Looking for the right volume per atom among crystals that contain gallium

In this exercise, we search 10 crystals that contain gallium for one with a volume per atom of 23.1 Å³, to within 0.6 Å³. Each candidate is calculated separately with PBEsol in VASP 6.6.1.

The following table gives the known mean atomic mass for each candidate.

| candidate | structure | mean atomic mass (u) |
|---|---|---|
| Ga2O | P-3m1 | 51.81 |
| GaSn3 | Fm-3m | 106.46 |
| GaBAs2 | R3m | 57.59 |
| Ga3AlN4 | Cm | 36.52 |
| GaSb | rock salt | 95.74 |
| Ga2InN3 | Cmmm | 49.38 |
| GaInP2 | P-4m2 | 61.62 |
| AlGa3O6 | R3 | 33.21 |
| GaAs | P6_3/mmc | 72.32 |
| GaAl3N4 | P4/mmm | 25.84 |

Earlier results for crystals that contain gallium show that those with a higher mean atomic mass mostly have a larger volume per atom. We use this to guide the choice. First we calculate GaSn3 and obtain 24.0 Å³. Too high. Next is GaSb, whose mean atomic mass is lower, at 95.74 u. Its result is 23.2 Å³. The result is within the tolerance, and this crystal is the one the search was after.